# Screening crystals that contain nickel for a specified minimum direct gap

Among 11 crystals that contain nickel, we seek a minimum direct gap of 1.35 eV, allowing a deviation of 0.02 eV. Calculations with PBEsol in CP2K proceed one candidate at a time.

The starting point is the volume per atom of each candidate, which earlier calculations supply as follows.

```
candidate              volume per atom (Å³)
YVNi2Sn2 (R3m)                        18.88
HfNiSi (half-Heusler)                 15.66
YNbNi2Sn2 (R3m)                       19.46
HfNiSn (half-Heusler)                 18.76
TiNiGe (half-Heusler)                 14.76
TiNiSn (half-Heusler)                 17.33
ScNiBi (half-Heusler)                 20.01
NiSi3P4 (I-42m)                       17.42
ZrNiSn (half-Heusler)                 19.09
YTaNi2Sn2 (R3m)                       19.38
TiNiSi (half-Heusler)                 14.02
```

The choice of the next candidate follows a trend seen in earlier results for crystals that contain nickel: a larger volume per atom mostly comes with a smaller minimum direct gap.

We begin with HfNiSn, which gives 1.08 eV.

We are below the target and move to TiNiSn, whose volume per atom of 17.33 Å³ is smaller. This gives 1.17 eV.

Drawing a straight line through the two latest results, we expect the target at a volume per atom of roughly 14.47 Å³. TiNiGe, with 14.76 Å³, lies nearest among the rest. It yields 1.35 eV.

With this crystal the search reaches its goal. It takes three runs in all.